# Volume per atom of LaCu2 (P6/mmm) as a function of pressure

The aim here is to find the pressure at which LaCu2 (P6/mmm) has a volume per atom of 20.4 Å³, give or take 0.1 Å³. Each run uses PBE in VASP 6.6.1. The available settings are limited to 0, 1, 2 and 3 GPa.

At 0 GPa, the first result is 21.0 Å³.

The current value is too high. It is known that pressure lowers the volume per atom, so 2 GPa is the sensible next setting. It gives 20.4 Å³. That is within tolerance of the target, so the search stops here after two runs.